This section reports on a search among 8 crystals of 5 elements for one with a Young's modulus of 161.54 GPa, with a tolerance of 8.00 GPa. Each candidate is calculated in turn with PET-OMAD-S in UPET 0.3.1.

Earlier calculations provide the volume per atom for every candidate, as set out in the following table.

```
candidate            volume per atom (Å³)
BaSrNbAlO6 (F-43m)                   12.1
YAlGaInN4 (Cm)                       13.7
AlGaInB5N8 (Pm)                       8.2
Si2GeSnPbC3 (Cm)                     15.8
Mg2Ge2SbAs2P (C2)                    25.3
Ca3Ga3Ge2SnH3 (R3)                   17.8
MgZnSi2Sb2As2 (C2)                   25.3
In3AgSbAsSe2 (Pmm2)                  29.3
```

Among crystals of 5 elements, earlier results indicate that a larger volume per atom mostly goes with a lower Young's modulus. The selection of candidates is guided accordingly. The search started from MgZnSi2Sb2As2, for which the calculated Young's modulus is 64.73 GPa. As the value is too low, the search moved to a smaller volume per atom, taking Si2GeSnPbC3 (15.8 Å³). The outcome was 162.38 GPa. This crystal meets the requirement, and the search is accordingly closed.